The question is at which biaxial strain in its plane the band gap of NbReS4 (single layer) reaches 0.93 eV, within 0.05 eV. We answer it with PBEsol calculations in VASP 6.6.1. The settings we can actually compute are 0, +1.2, +2.4 and +4.8 %, and no others.

At +4.8 % the result is 0.45 eV. The first run used a setting at the end of the range. Its result was too low. Only settings on one side remain. The next run uses +1.2 %. It gives 1.16 eV. A linear estimate through the last two runs points to about +2.4 %. We run the nearest setting, +2.4 %, and obtain 0.91 eV. This is close enough to 0.93 eV, within the tolerance. The search ends after three runs.